Pressure needed for a given lattice parameter a in Sc3Al2InN6 (P3m1)

Sc3Al2InN6 (P3m1): the pressure that gives a lattice parameter a of 3.0813 Å within 0.0020 Å is sought. Each run uses PET-OMAD-S in UPET. The available settings are 0, 2, 4, 6 and 8 GPa, and no others can be run.

Starting at 8 GPa: 3.0514 Å. As pressure usually shortens the lattice parameters, a value that is too low calls for a step toward 4 GPa. That run gives 3.0687 Å.

Drawing a line through the last two results gives about 1.1 GPa. At 2 GPa the result is 3.0778 Å. The step went the right way but too little. At 0 GPa the result is 3.0872 Å. The search ends without a match. The target of 3.0813 Å falls between the results for 0 GPa and 2 GPa, two neighbouring settings, and both miss the tolerance. 2 GPa comes closest, with 3.0778 Å. Linear interpolation puts the target near 1.3 GPa.